For FeNi2Pt (P2/m), the mean nearest-neighbour distance depends on biaxial strain in the (010) plane. The aim is a value of 2.500 Å, within 0.002 Å. The calculations are done with PBEsol in VASP. The settings at which a calculation may be performed are restricted to 0, +0.75, +1.5 and +2.25 %.

The search begins at 0 %. There the value is 2.473 Å.

So far the result was too low. It is known that stretching a crystal usually moves its atoms apart. That pointed to +1.5 % as the next setting. The run gave 2.499 Å. The value is close enough to the target. No further runs are needed.